### A wanted mean nearest-neighbour distance within a set of crystals of space group Imma that contain carbon

We have 13 crystals of space group Imma that contain carbon and want one with a mean nearest-neighbour distance of 2.26 Å, give or take 0.03 Å. The mean nearest-neighbour distance is calculated with PBEsol, using VASP, for one crystal at a time. To guide the search we use the mean atomic mass, already known for each candidate and listed below.

| candidate | mean atomic mass (u) |
|---|---|
| Hf2TaNbC4 | 84.86 |
| Sn2C | 83.14 |
| SiC2N4 | 15.45 |
| TiTaC | 80.28 |
| SiGeC | 37.58 |
| Pb2C | 142.14 |
| NbVC2 | 41.97 |
| ZrHfC2 | 73.43 |
| Zr4SiC | 67.50 |
| Si2C | 22.73 |
| Si4C | 24.87 |
| NaAlH2CO5 | 14.40 |
| Ge2C | 52.42 |

Earlier results for crystals of space group Imma that contain carbon show that those with a higher mean atomic mass mostly have a larger mean nearest-neighbour distance. We use this to guide the choice.

The first candidate is SiC2N4, and its mean nearest-neighbour distance comes out as 1.52 Å.

To bring the result up, we pick a crystal with a higher mean atomic mass, namely Hf2TaNbC4 at 84.86 u. The calculation gives 2.25 Å.

That is within the tolerance, so this crystal is the one we wanted.